**Among films with (010) faces, a crystal with a given density of states near the Fermi level**

To find which of 12 films with (010) faces reaches a density of states near the Fermi level of 0.466 states/eV per atom within 0.020 states/eV per atom, calculations with r2SCAN in the unnamed plane-wave code are made candidate by candidate. For each candidate, earlier calculations give the mean nearest-neighbour distance shown in the table.

| candidate | crystal structure | film | mean nearest-neighbour distance (Å) |
|---|---|---|---|
| Sc6As2S(010) | C2/m | 3.7 Å | 2.610 |
| ScWO4(010) | Cmmm | 13.9 Å | 1.966 |
| NiPtSi2(010) | Pmc2_1 | 5.9 Å | 2.299 |
| W3Mo2(010) | Fmmm | 6.7 Å | 2.678 |
| WP2(010) | Cmc2_1 | 16.7 Å | 2.274 |
| Pd3P(010) | Pnma | 3.7 Å | 2.296 |
| Ti3CoPd2Ge3(010) | Amm2 | 17.2 Å | 2.487 |
| Ti2SiC(010) | Pmc2_1 | 14.1 Å | 2.190 |
| Nb2Cu3O8(010) | P-1 | 9.6 Å | 1.859 |
| Ti2CN(010) | C2/m | 4.5 Å | 2.077 |
| NiIrSi2(010) | Pmc2_1 | 11.9 Å | 2.307 |
| ZrHfCo4Si4(010) | C2/m | 3.7 Å | 2.299 |

The choice is guided by earlier results for films with (010) faces: in these, a larger mean nearest-neighbour distance mostly comes with a higher density of states near the Fermi level.

1. For Pd3P(010), the first candidate, the result is 0.743 states/eV per atom.
2. Next, because the value is too high, comes ScWO4(010), whose mean nearest-neighbour distance of 1.966 Å is smaller. Its result is 0.420 states/eV per atom.
3. Taking a straight line through the last two results, a mean nearest-neighbour distance of about 2.013 Å should meet the target. This makes Ti2CN(010), at 2.077 Å, the next choice, and it gives 0.362 states/eV per atom.
4. For Ti2CN(010), the result moved away from the target, against the rule of thumb, so the mean nearest-neighbour distance is evidently not all that counts. The search goes on. Next, because the value is too low, comes Ti2SiC(010), whose mean nearest-neighbour distance of 2.190 Å is larger. Its result is 0.469 states/eV per atom.

Since this is within the tolerance of the target value, this crystal is the one that was looked for, found after four runs.